We look for the pressure at which the volume per atom of ZnSiN2 (Pna2_1) reaches 9.650 Å³, within 0.040 Å³, using PBEsol in Quantum ESPRESSO. Any run has to use one of 0, 5, 10, 15 and 20 GPa.

The first run, at 0 GPa, gives 10.258 Å³.

It is known that pressure lowers the volume per atom. As the current value is too high, the search moves to 10 GPa and obtains 9.830 Å³.

Drawing a straight line through the last two points puts the target near 14.2 GPa. We run the closest available setting, 15 GPa, and get 9.642 Å³.

With 9.642 Å³ at 15 GPa, the target of 9.650 Å³ is met after three runs.